Which of 13 crystals of space group I-4m2 has an effective hole mass of 0.9 mₑ, within 0.1 mₑ? To find out, the effective hole mass is calculated with PBE in VASP for one candidate at a time. Earlier calculations give the minimum direct gap of each candidate, as listed in the following table.

| candidate | minimum direct gap (eV) |
|---|---|
| Mg2HgTe2Se | 0.72 |
| Zn4CdS5 | 1.69 |
| Zn4CdSe5 | 0.93 |
| Zn4CdTe5 | 0.91 |
| MgZn4O5 | 1.02 |
| NaAlH4 | 2.28 |
| CsAlH4 | 4.52 |
| Li2LuInO4 | 2.88 |
| La3Ge2N3O4 | 0.92 |
| Zr2SiGeO8 | 4.71 |
| Ga5As4P | 0.40 |
| Y2ScInN4 | 0.83 |
| Ga3As2P | 0.58 |

For crystals of space group I-4m2, earlier results link a larger minimum direct gap to a larger effective hole mass in most cases. The choice of the next candidate follows this rule. Calculated first, Mg2HgTe2Se has an effective hole mass of 0.2 mₑ. Below the target as it is, this result calls for a crystal with a larger minimum direct gap. The choice falls on Zn4CdS5, with 1.69 eV, which gives 0.4 mₑ. According to a straight line through the two most recent results, the target corresponds to a minimum direct gap of about 4.12 eV. Of the crystals not yet calculated, CsAlH4, with 4.52 eV, lies nearest, and it gives 1.4 mₑ. A straight line through the last two results puts the target at a minimum direct gap of about 3.10 eV. Of the crystals left, Li2LuInO4 comes nearest, at 2.88 eV, and gives 0.9 mₑ. That matches the target of 0.9 mₑ within the tolerance, so this is the crystal that was looked for.